At which pressure does the minimum direct gap of CdF2 (fluorite) come to 3.679 eV, within 0.010 eV? PBE calculations in FLEUR were used to find out. The structures were not relaxed in these runs. They had been relaxed earlier with r2SCAN. Runs were restricted to 0, 4, 8 and 12 GPa.

The starting point was 8 GPa. The result was 3.707 eV. Too high. A further run at 4 GPa was made to establish the direction and returned 3.644 eV. Between the neighbouring settings 4 GPa and 8 GPa the result crossed 3.679 eV, but no available setting came within the tolerance. The best result was 3.707 eV, from 8 GPa. A linear estimate placed the crossing near 6.2 GPa.